RbLaTiO4 (I4mm): steering its density with the biaxial strain in the (100) plane

For RbLaTiO4 (I4mm), the goal is a density of 4.816 g/cm³, with a tolerance of 0.009 g/cm³. The setting to vary is the biaxial strain in the (100) plane, and each run is a CHGNet 0.3.0 calculation in the chgnet package. The available runs cover -2.4, -1.6, -0.8 and 0 % and nothing in between.

We start at 0 % and obtain 4.649 g/cm³.
So far the result is too low, and stretching a crystal usually lowers its density. That points the search toward -0.8 %, where the value becomes 4.706 g/cm³.
A linear estimate from the last two results points to about -2.34 %. We run the nearest available setting, -2.4 %, and get 4.821 g/cm³.
This result falls inside the tolerance, and the search stops here.

The following table collects each run described so far, from first to last.

| strain (%) | density (g/cm³) |
|---|---|
| 0 | 4.649 |
| -0.8 | 4.706 |
| -2.4 | 4.821 |